# Searching among crystals of three elements for a crystal with a chosen maximum zone-centre phonon frequency without LO shift

This search looks among 14 crystals of three elements for a maximum zone-centre phonon frequency without LO shift of 669.04 cm⁻¹ within 20.00 cm⁻¹. Each candidate is calculated in turn with PET-MAD-S 1.6 in UPET. Earlier calculations already provide bulk modulus for all candidates, summarised in this table.

| candidate | structure | bulk modulus (GPa) |
|---|---|---|
| AlCu2Ru | P-3m1 | 156.2 |
| In3As2P | Cmc2_1 | 59.1 |
| Sc5InN6 | P2/m | 191.7 |
| CsTlF2 | P4/mmm | 30.2 |
| WSiGe | Cmcm | 190.0 |
| HfWO5 | Pmma | 199.6 |
| Ba4BiSb | I4mm | 24.6 |
| Li2AlAg | F-43m | 47.4 |
| Ta5VC6 | Pmmm | 254.3 |
| Ti2AlCu | I4/mmm | 119.0 |
| In3Sb2As | Imm2 | 46.7 |
| Hg4Te3S | P-4m2 | 41.6 |
| AlB4Sb5 | R3m | 85.1 |
| TiSO4 | Cmmm | 172.3 |

The choice of candidates draws on earlier results for crystals of three elements, in which those with a higher bulk modulus mostly show a higher maximum zone-centre phonon frequency without LO shift. The first candidate is HfWO5, with a maximum zone-centre phonon frequency without LO shift of 975.51 cm⁻¹. Since the result is too high, Ti2AlCu is chosen next for its lower bulk modulus of 119.0 GPa, and it gives 374.85 cm⁻¹. Joining the last two results by a straight line gives a bulk modulus of about 158.5 GPa. AlCu2Ru, with 156.2 GPa, is nearest among those left and yields 318.67 cm⁻¹. The result for AlCu2Ru moved away from the target, against the rule of thumb, so bulk modulus is not all that counts. The search goes on. Since the result is too low, Sc5InN6 is chosen next for its higher bulk modulus of 191.7 GPa, and it gives 654.66 cm⁻¹. Here the result is within the tolerance around the target 669.04 cm⁻¹, so this is the crystal sought.